Matching a required effective electron mass within a set of crystals of four elements

The objective was an effective electron mass of 0.21 mₑ, within 0.03 mₑ, from one of 11 crystals of four elements. Candidates were calculated one after another in SIESTA with BLYP. Before these calculations, all structures were relaxed with PBE.

Values of band gap for all candidates, taken from previous calculations, were as follows.

```
candidate     structure  band gap (eV)
BaAl2SnO6            R3          1.827
Y3GaIn2N6          P4mm          0.351
ScAl2GaO6            Cm          3.468
Sc2AlGaO6            R3          4.109
Cs2Ca2Br3Cl3      P-3m1          4.268
La2YAlO6         P4/mmm          1.982
Mg14SiGeN12        I222          1.707
NaHf2HO5             Cm          3.025
Al4GaAs4P           R3m          1.339
Ga2InAsP2          Imm2          0.466
NaZr2HO5             Cm          2.814
```

Previous results for crystals of four elements had shown that a larger band gap was mostly accompanied by a larger effective electron mass, and the next pick was based on this.

The initial candidate, NaZr2HO5, yielded an effective electron mass of 1.44 mₑ. Since the value exceeded the target, Y3GaIn2N6 was chosen for its smaller band gap of 0.351 eV. The result was 0.10 mₑ. A linear estimate from the last two results placed the target near a band gap of 0.553 eV. The closest remaining candidate, Ga2InAsP2 at 0.466 eV, returned 0.04 mₑ. Ga2InAsP2 did not follow the rule of thumb: its result moved away from the target. The band gap alone was therefore not decisive, and further candidates were calculated. With the result too low, the search moved to a larger band gap: Al4GaAs4P (1.339 eV), which gave 0.11 mₑ. Since the value fell short of the target, Mg14SiGeN12 was chosen for its larger band gap of 1.707 eV. The result was 0.22 mₑ. The result met the target of 0.21 mₑ within the tolerance, so this was the crystal being sought.